## Matching a wanted work function within films that contain hafnium

Among 15 films that contain hafnium, we look for a work function of 3.98 eV within 0.07 eV, calculating one candidate after another with PBEsol in VASP 6.6.1. Earlier calculations already provide the mean nearest-neighbour distance for every candidate, listed here.

```
candidate       crystal structure    film  mean nearest-neighbour distance (Å)
HfMoN2(100)                  Pnnm   7.5 Å                                 2.15
Hf2ZnRe(110)              Heusler   4.6 Å                                 2.66
ZrHf2TiN4(010)               C2/m   4.7 Å                                 2.14
Hf2Cu(100)                 I4/mmm   7.8 Å                                 2.74
HfRu(110)               CsCl type   4.5 Å                                 2.62
HfCoNiSi2(100)             P4/nmm   3.7 Å                                 2.27
ZrHfAl6(100)                 I4mm   4.0 Å                                 2.73
Hf2NbN3(001)                 Cmcm   8.9 Å                                 2.17
ZrHfTiN3(010)                Imm2   8.9 Å                                 2.13
ZrHfC2(100)                P4/nmm   6.6 Å                                 2.17
HfTi2CN2(010)                Immm   6.6 Å                                 2.11
Hf5NbN6(100)                 C2/m   4.7 Å                                 2.16
HfTiSi4(110)                 F222   6.3 Å                                 2.49
HfCoSi(110)          half-Heusler  10.1 Å                                 2.38
HfTaC2(110)                P4/mmm   4.5 Å                                 2.19
```

The choice is guided by earlier results for films that contain hafnium: where the mean nearest-neighbour distance is larger, the work function is mostly larger as well.

1. First, HfTaC2(110): the result is 3.17 eV.
2. To raise the value, the next candidate has a larger mean nearest-neighbour distance. This is HfTiSi4(110) at 2.49 Å, giving 4.06 eV.
3. This is too high, so the next candidate has a smaller mean nearest-neighbour distance: HfCoSi(110), with 2.38 Å. It gives 3.98 eV.

The target is met by HfCoSi(110), at 3.98 eV.